Among 13 crystals of space group C2, one is sought whose formation energy equals -1.0991 eV/atom to within 0.0800 eV/atom. Calculations with PBEsol in SIESTA are made for a single candidate at a time.

The mean atomic mass is already known for every candidate and is listed below.

<table>
<tr><th>candidate</th><th>mean atomic mass (u)</th></tr>
<tr><td>GeSnPb6C4</td><td>124</td></tr>
<tr><td>Ga5Sb2AsN2</td><td>70</td></tr>
<tr><td>Li4Al3GaO8</td><td>19</td></tr>
<tr><td>B5Sb2AsN2</td><td>40</td></tr>
<tr><td>SnC2O6</td><td>27</td></tr>
<tr><td>Ge3Pb2C5</td><td>69</td></tr>
<tr><td>In2Ag2TeS3</td><td>84</td></tr>
<tr><td>Ga3In5Te8</td><td>113</td></tr>
<tr><td>CoCu2SnS4</td><td>54</td></tr>
<tr><td>Hf2Nb4B3C2</td><td>71</td></tr>
<tr><td>Al5Sb2AsN2</td><td>48</td></tr>
<tr><td>In5Sb2AsN2</td><td>92</td></tr>
<tr><td>InHgH2O2</td><td>58</td></tr>
</table>

For crystals of space group C2, previous results indicate that the formation energy is mostly higher where the mean atomic mass is higher, and the search makes use of this.

The first candidate is Hf2Nb4B3C2, whose formation energy comes out at -0.6837 eV/atom.

The result lies above the target. The next choice, InHgH2O2, has a lower mean atomic mass of 58 u and gives -0.7545 eV/atom.

With the value above the target, a candidate with a lower mean atomic mass is needed, and B5Sb2AsN2 (40 u) gives 0.1236 eV/atom.

Contrary to expectation, B5Sb2AsN2 takes the value further from the target, which shows that the mean atomic mass does not determine everything. The search goes on. Since the result is above the target, Li4Al3GaO8 is chosen next for its lower mean atomic mass of 19 u. Its result is -2.5792 eV/atom.

A straight line through the two most recent results gives an estimated mean atomic mass of 30 u for the target. SnC2O6, whose mean atomic mass of 27 u is the nearest available, gives -1.1050 eV/atom.

This is the crystal that was sought, and the search ends here.